We want to find the biaxial strain in the (001) plane at which the density of AlGa3P4 (P-43m) reaches 3.67 g/cm³, within 0.01 g/cm³. To answer this, we run PET-MAD-S 1.6 calculations in UPET. Calculations can be run only at the settings -2.4, -1.2, 0, +1.2 and +2.4 %.

At +2.4 %, the first calculation yields 3.59 g/cm³. The result is too low. Physics helps with the next choice here: stretching a crystal usually lowers its density. Following this, we move to +1.2 %, which gives 3.63 g/cm³. A straight line through the last two runs reaches the target at about 0.0 %. The nearest setting available is 0 %, which gives 3.68 g/cm³. The result is within the tolerance of the target value, so no further runs are needed. In total the search took three runs.